## Minimum direct gap across crystals that contain silicon

This page tracks a search among 9 crystals that contain silicon. The goal is a minimum direct gap of 2.6 eV, give or take 0.1 eV. Candidates are calculated one by one with PBE in VASP. Earlier calculations give the mean nearest-neighbour distance of each candidate. The table below lists them.

| candidate | structure | mean nearest-neighbour distance (Å) |
|---|---|---|
| HfCd2SiN4 | Pc | 1.9606 |
| HfTiSi8C10 | Cm | 1.9097 |
| Si2GeN4 | I-42d | 1.7685 |
| Si5Ge | Imm2 | 2.3740 |
| SiGeSnPbO8 | P2 | 1.9059 |
| ZrHfSi2O8 | P-4m2 | 1.8808 |
| Ag2SiPbS4 | C2/m | 2.5050 |
| Hf3Si3N8 | P-6 | 1.8365 |
| SiPbB2O6 | R-3 | 1.5492 |

We pick candidates using earlier results for crystals that contain silicon. In that group, a larger mean nearest-neighbour distance mostly means a smaller minimum direct gap.

The first candidate is Ag2SiPbS4. Its minimum direct gap comes out as 0.6 eV.

The value falls short. HfCd2SiN4 has a smaller mean nearest-neighbour distance, namely 1.9606 Å. We calculate it and get 1.7 eV.

This is too low. So we pick a crystal with a smaller mean nearest-neighbour distance: Hf3Si3N8, at 1.8365 Å. It gives 2.3 eV.

The last two results suggest, by a straight line, a mean nearest-neighbour distance of about 1.7745 Å. Among those left, Si2GeN4 is nearest with 1.7685 Å. It yields 3.2 eV.

Status: finished, no crystal found. From the results and the search rule, the wanted crystal would need a mean nearest-neighbour distance from 1.7685 Å to 1.8365 Å. No remaining candidate has a mean nearest-neighbour distance in that span. The closest value was the one for Hf3Si3N8, at 2.3 eV.